Finding the biaxial strain in the (010) plane that gives ZrTi3O8 (P2/m) a chosen band gap

For ZrTi3O8 (P2/m) I look for the biaxial strain in the (010) plane at which the band gap comes to 2.09 eV, within 0.01 eV, using PBEsol calculations in the unnamed code. My calculations are limited to the following settings: -3, -2, -1 and 0 %.

I begin at 0 %, which gives 1.99 eV. Since the first run sat at the edge of the range and fell short, I can only move in one direction. I take -2 % and obtain 2.04 eV. I have not gone far enough yet, although the direction is right. At -3 % I get 2.09 eV. The result lies within the tolerance of the target, so I am done after three runs.